Among 12 crystals that contain barium, which one has a density of states near the Fermi level of 0.787 states/eV per atom? The tolerance is 0.030 states/eV per atom. Candidates are calculated one after another with PW91 in FLEUR. Before these calculations, all structures had been relaxed with PBE.

The table below lists the mean atomic mass of each candidate, which is already known.

```
candidate                  mean atomic mass (u)
Ba2RuSnO6 (P4/mmm)                           59
BaZn (CsCl type)                            101
BaRuO3 (cubic perovskite)                    57
BaHfH6 (R-3m)                                40
BaTaO3 (cubic perovskite)                    73
Ba2LaIrO6 (R-3)                              70
BaSnN3 (cubic perovskite)                    60
Ba2LiOsO6 (Fm-3m)                            57
BaCd (CsCl type)                            125
BaHg (CsCl type)                            169
Cs2BaZrS4 (P-3m1)                            78
BaVO3 (cubic perovskite)                     47
```

Earlier results indicate a rule for crystals that contain barium. Those with a higher mean atomic mass mostly show a higher density of states near the Fermi level. The search relies on this rule.

First, BaRuO3 is calculated. The result is 0.469 states/eV per atom. The value is below the target. The next candidate needs a higher mean atomic mass. BaZn has 101 u and gives 0.790 states/eV per atom. The tolerance is met by this crystal. The search took two runs in total.